The aim here is to find the biaxial strain in the (100) plane for which WMoTe2S2 (Cm) has a band gap of 0.98 eV, within 0.01 eV, using LDA calculations in GPAW. Runs are limited to -0.75, 0, +0.75 and +1.5 %, and no intermediate settings are available.

At 0 %, the starting point, the result is 0.89 eV. Because this is below the target and one run cannot show the trend, a second run at +1.5 % is needed. It yields 0.70 eV. From the last two runs, a linear estimate puts the target at roughly -0.71 %. The run at -0.75 %, the nearest available setting, gives 0.97 eV. This lies within the tolerance, and the search is complete after three runs in total.